The density of CaZrO3 (cubic perovskite) is to be brought to 4.289 g/cm³, within 0.007 g/cm³, by adjusting the pressure. Each run is an optB88-vdW calculation in VASP. Runs can be performed only at 0, 1.5, 3 and 6 GPa.

The initial run is made at 0 GPa and gives 4.245 g/cm³. The last value was too low, and pressure raises the density. Accordingly, 1.5 GPa is tried next and yields 4.284 g/cm³. That result lies within the tolerance, and the search is complete.